### Search over pressure for a chosen volume per atom in LaNi5 (P6/mmm)

The question is which pressure gives LaNi5 (P6/mmm) a volume per atom of 14.06 Å³, within 0.08 Å³. It is answered by calculations with SevenNet-l3i5, carried out in SevenNet 0.13.0. Calculations are available only at the following settings: 0, 4, 8 and 16 GPa.

At 4 GPa, the first run yields 13.86 Å³. As the result to date is too low, and because pressure lowers the volume per atom, the search moves to 0 GPa. This gives 14.24 Å³. The target of 14.06 Å³ is bracketed by the neighbouring settings 0 GPa and 4 GPa, but neither result lies within the tolerance. The closest is 0 GPa, which gives 14.24 Å³. A linear interpolation between the two results suggests that the target would be reached at around 1.9 GPa. No setting is therefore selected.